Finding the strain along [001] under uniaxial stress that gives TiO2 (I4_1/amd) a chosen maximum zone-centre phonon frequency without LO shift

The aim is to find the strain along [001] under uniaxial stress at which TiO2 (I4_1/amd) has a maximum zone-centre phonon frequency without LO shift of 779.28 cm⁻¹, within 0.40 cm⁻¹. The runs were made with rigid-ion Morse in LAMMPS. Calculations can be run only at the settings -2, -1, 0, +1 and +2 %, so the answer has to be taken from among these values.

At 0 %, the first run yields 775.57 cm⁻¹. With the result too low and only one point so far, a second run at +2 % is needed. It yields 779.06 cm⁻¹. The target, 779.28 cm⁻¹, is reached within the tolerance, so the search ends.